Target: an effective hole mass of 0.407 mₑ, within 0.070 mₑ. Candidates: 14 crystals that contain niobium. Each is calculated in turn with PBE in VASP 6.6.1. The calculations used structures relaxed earlier with PBEsol. Input data: the minimum direct gap of each candidate, from earlier calculations.

\begin{tabular}{lr}
\hline
candidate & minimum direct gap (eV) \\
\hline
LaNbO4 (Cmmm) & 2.42 \\
Li2TaNbO6 (P4/m) & 2.40 \\
YNbO4 (P2/c) & 3.70 \\
NbInO4 (Cmmm) & 2.06 \\
LiNbS3 (C2/m) & 0.58 \\
NbBiO4 (P-4m2) & 0.87 \\
NbGe2SbO6 (Amm2) & 1.80 \\
NbBiO4 (Cmmm) & 1.28 \\
ScNbO4 (P-4m2) & 2.22 \\
Li2TaNbO6 (R-3) & 3.03 \\
TaNbAl2O8 (Cm) & 3.93 \\
Nb2O5 (Cmmm) & 2.03 \\
NbSn2SbO6 (Amm2) & 1.31 \\
YNbO4 (P-4m2) & 2.14 \\
\hline
\end{tabular}

Earlier results for crystals that contain niobium show a trend. Those with a larger minimum direct gap mostly have a larger effective hole mass. This guides the choice of candidates.

Run 1: LaNbO4. Result: 1.345 mₑ. The last result is too high. A crystal with a smaller minimum direct gap is next. This is NbBiO4 (Cmmm), with a minimum direct gap of 1.28 eV. It gives 0.346 mₑ. The tolerance is met. This crystal is the result of the search.